This search concerns HfSi5SnC5 (P3m1). We want its density to come to 5.54 g/cm³, within 0.02 g/cm³, by choosing the pressure. Each setting is calculated with PET-OMat-S in UPET 0.3.1. Settings in between cannot be run. The allowed settings are 0, 5, 10 and 15 GPa.

We start at 5 GPa. The result is 5.40 g/cm³. Our value is too low. It is known that pressure raises the density. This points to 15 GPa as the next setting. With 15 GPa, the value is 5.69 g/cm³. A linear estimate from the last two runs points to about 9.8 GPa. We take the nearest setting, 10 GPa. The result is 5.55 g/cm³. The tolerance is met. The search took three runs in total.